# Adjusting biaxial strain in the (001) plane to set the density of Ta6O13 (C2/m)

For Ta6O13 (C2/m), the biaxial strain in the (001) plane giving a density of 7.97 g/cm³, within 0.02 g/cm³, was sought. The runs used PBE in VASP. Runs were available for 0, +0.8, +1.6 and +2.4 %, and only for these.

The first run, at 0 %, gave 8.22 g/cm³. It is known that stretching a crystal usually lowers its density. With the value too high, +1.6 % was chosen next and gave 8.03 g/cm³.

Taking a straight line through the previous two runs, the target lay at about +2.11 %. +2.4 % was the nearest setting available and gave 7.93 g/cm³. Between the neighbouring settings +1.6 % and +2.4 %, the results bracketed the target of 7.97 g/cm³, yet neither lay within the tolerance. The nearer of the two was +2.4 %, at 7.93 g/cm³. Interpolating in a straight line gave about +2.08 % for the target.

The table below lists each run described above, in chronological order.

```
strain (%)  density (g/cm³)
0                      8.22
1.6                    8.03
2.4                    7.93
```